We determine, with G0W0@PBE in VASP, the biaxial strain in the (0001) plane at which SnSeS (P3m1) attains a minimum direct gap of 1.792 eV to within 0.040 eV. The calculations use structures previously relaxed with PBE+D3(BJ). The accessible settings are restricted to 0, +1, +2 and +3 %.

The run at +2 % returns 1.240 eV. Since the result is too low and a single run fixes no direction, +3 % is tried next and gives 0.936 eV.

The last two results, joined by a straight line, meet the target near +0.2 %. At 0 %, the closest available setting, the value is 1.808 eV. This is within tolerance of the target, and no further runs are needed.

The complete sequence of runs is given in the following table.

```
strain (%)	minimum direct gap (eV)
2	1.240
3	0.936
0	1.808
```